Aim: find the biaxial strain in its plane at which the ionisation energy of Ge2Bi2Se5 (single layer) reaches 5.65 eV, within 0.01 eV. Calculations with LDA in VASP 6.6.1 answer this. Only the settings -0.5, 0, +0.5 and +1 % can be computed.

First run at 0 %. Result: 5.61 eV. The result lies below the target. A second run at +0.5 % is needed to find the direction. It gives 5.64 eV. This is within the tolerance. The search ends.